**Searching crystals of space group Fm-3m for a chosen longitudinal speed of sound**

We search 15 crystals of space group Fm-3m for a longitudinal speed of sound of 8.8 km/s, within 0.2 km/s, calculating one candidate at a time with MACE-MPA-0 in MACE 0.3.16. Our starting point is the mean atomic mass of each candidate, listed below.

| candidate | mean atomic mass (u) |
|---|---|
| K2TaAsO6 | 43.0 |
| K2TaI6 | 113.4 |
| K2TaSbO6 | 47.7 |
| Ba2TaGaO6 | 62.1 |
| Ti6AlSnC2 | 45.7 |
| CuAg7 | 102.3 |
| TiVCo6N2 | 48.0 |
| KLaZr2O6 | 45.6 |
| Sr2SiGeO6 | 37.2 |
| K2TaBiO6 | 56.4 |
| KScTi2O6 | 27.6 |
| Ba2TiSnO6 | 53.7 |
| Cs2ScInH6 | 43.2 |
| K2PtH6 | 31.0 |
| Ca2TiTaO6 | 40.5 |

Among crystals of space group Fm-3m, a higher mean atomic mass mostly goes with a lower longitudinal speed of sound, according to earlier results. This guides our next pick.

First we calculate K2TaBiO6, which gives a longitudinal speed of sound of 6.0 km/s. The result falls short, so we pick K2PtH6, whose mean atomic mass is lower at 31.0 u. We obtain 3.2 km/s. K2PtH6 goes the wrong way. The rule of thumb fails here, and other factors besides the mean atomic mass matter. We need a higher value, so we choose KScTi2O6, with a lower mean atomic mass of 27.6 u. Its result is 8.9 km/s. With this crystal the search is complete after three runs, since it is the one we are looking for.